To find at which biaxial strain in the (100) plane the density of Ba2HfS4 (I4/mmm) comes to 4.89 g/cm³, within 0.01 g/cm³, we ran calculations with PBE in VASP. Only the settings -1.5, -0.75, 0, +0.75 and +1.5 % can be used for the calculations.

At 0 %, the first calculation gives 4.94 g/cm³. So far the result is too high. It is known that stretching a crystal usually lowers its density, and this points to +1.5 % as the next setting. That run gives 4.82 g/cm³. A linear estimate from the last two runs puts the target at about +0.63 %. We run the nearest available setting, +0.75 %, and get 4.88 g/cm³. That result is close enough to 4.89 g/cm³, and the search stops.